## Pressure as a means of setting the density of Mn3Ge (P6_3/mmc)

The aim is to find the pressure at which Mn3Ge (P6_3/mmc) has a density of 8.723 g/cm³, to within 0.030 g/cm³. Calculations were carried out with PBEsol in VASP. The available settings are limited to 0, 4, 8, 12 and 16 GPa.

At 0 GPa, the initial calculation yields 8.571 g/cm³. The result up to this point is too low. Given that pressure raises the density, the setting 4 GPa is taken next, and it gives 8.731 g/cm³. This value meets the target within the tolerance, and the search is therefore complete.